This page records a search for the biaxial strain in the (10-10) plane that brings the band gap of MgCO3 (R-3c) to 5.02 eV (tolerance 0.01 eV), using LDA in CP2K. I have -0.8, 0, +0.8 and +1.6 % to choose from when setting up runs, and nothing in between.

First run: 0 %, result 5.06 eV. The value is above the target. To see which direction lowers it, I ran -0.8 % next and got 5.07 eV.

Wrong direction. Next is +0.8 %, on the other side, giving 5.02 eV. That is within the tolerance, so the search ends here.